Among 13 crystals that contain sulfur, one with a band gap of 3.554 eV (within 0.100 eV) is sought. Candidates are calculated one after the other with PBE0 in VASP 6.6.1. Structural relaxation was done separately with PBE, and the relaxed structures were used as input. The mean atomic mass is already known for every candidate and is listed below.

```
candidate,mean atomic mass (u)
Cd2SeS (Cm),84
ScTaPb2S6 (C2/m),83
Al4Te2SeS (Pm),59
Mg3B2S6 (Pnnm),26
MgAg2SiS4 (Pmn2_1),50
InTl2SbS4 (P-42c),97
NaInGeS4 (P6_3),48
HgPbSeS (P3m1),130
HfSO5 (Pnma),42
TaPb2SbS6 (C2/m),91
Zn3PbTe2SeS (Cm),96
TiSO5 (Pnma),23
NbVS5 (Pmn2_1),43
```

Since earlier results for crystals that contain sulfur show that a smaller band gap is mostly found together with a higher mean atomic mass, the candidates were chosen accordingly. Starting with InTl2SbS4, a value of 2.404 eV is found. The value is too low. A candidate with a lower mean atomic mass, Al4Te2SeS at 59 u, was calculated next and yields 2.835 eV. This is too low, so a crystal with a lower mean atomic mass is taken next: HfSO5, with a mean atomic mass of 42 u. It gives 6.523 eV. From a straight line through the two most recent results, a mean atomic mass of about 56 u is expected to meet the target. MgAg2SiS4, with 50 u, is nearest among those left and yields 3.466 eV. MgAg2SiS4 meets the target with 3.466 eV, after four runs.